Finding the strain along [110] under uniaxial stress at which K2S (antifluorite) has the wanted transverse strain

The question for K2S (antifluorite) is at which strain along [110] under uniaxial stress its transverse strain reaches -0.30 %, within 0.04 %. We answer it with MACE-MPA-0 calculations in MACE. We can run the calculation at -1.5, -0.75, +0.75 and +1.5 %, but not at settings between these values.

The search begins at -0.75 %, with a result of 0.20 %.

Our current value was too high. Physics helps here: a crystal that is stretched in one direction usually shrinks across it. That fixes the side of the next setting, +1.5 %, and the run there gave -0.36 %.

Between -0.75 % and +1.5 % the value passes the target, so we tried +0.75 % next. The result is -0.18 %.

We stopped here with no setting inside the tolerance. The results for +0.75 % and +1.5 %, two neighbouring settings, lie on either side of -0.30 %. The closest is +1.5 % with -0.36 %, and a straight line between the two points reaches the target near +1.25 %.